Target: a net spin moment per atom of 0.175 μB (tolerance 0.007 μB) for TaMnSi4 (C2/m), to be reached by adjusting the thickness of a film with (100) faces. Method PBE, code GPAW. Only the settings 3.9, 7.8, 11.7 and 15.6 Å are available for runs.

Starting at 3.9 Å gives 0.315 μB.

The value from the first run, taken at a range limit, exceeds the target. The search continues on the one open side with 11.7 Å, which gives 0.199 μB.

The change was in the right direction but too small. A run further on, at 15.6 Å, yields 0.179 μB.

This is within the tolerance, and the search ends after three runs.